**Dependence of the density of PdTeSe (P3m1) on biaxial strain in the (11-20) plane**

Calculations with PBE+D3(BJ) in GPAW were used to establish at which biaxial strain in the (11-20) plane the density of PdTeSe (P3m1) comes to 7.93 g/cm³, with a tolerance of 0.02 g/cm³. No settings other than -2, -1, 0, +1 and +2 % are accessible in the calculations.

The first setting tested was 0 %, giving 8.07 g/cm³.

Because stretching a crystal usually lowers its density, a result that is too high indicates on which side the next setting lies. +1 % was therefore run, giving 7.99 g/cm³.

Joining the last two results by a straight line puts the target at roughly +1.8 %. At +2 %, the nearest available setting, the result was 7.93 g/cm³.

The required value of 7.93 g/cm³ is reproduced within the tolerance. No further settings were tried.